For AlGaIn2O6 (P-6m2), the biaxial strain in the (11-20) plane is varied until the minimum direct gap is 2.00 eV within 0.03 eV. Each run is a PBE calculation in Quantum ESPRESSO. Calculations are available at -1.5, 0, +1.5 and +3 % and at no other settings.

The first run, at 0 %, gives 1.93 eV.

Too low, with no direction known from one run. Second run at +3 %: 1.63 eV.

Wrong direction. Going to the other side, to -1.5 %, gives 2.06 eV.

Neither -1.5 % nor 0 % is within the tolerance, although 2.00 eV falls between their results and no available setting lies between them. Best: -1.5 %, 2.06 eV. Interpolating linearly gives about -0.8 %.

Runs described so far, listed in the order made:

| strain (%) | minimum direct gap (eV) |
|---|---|
| 0 | 1.93 |
| 3 | 1.63 |
| -1.5 | 2.06 |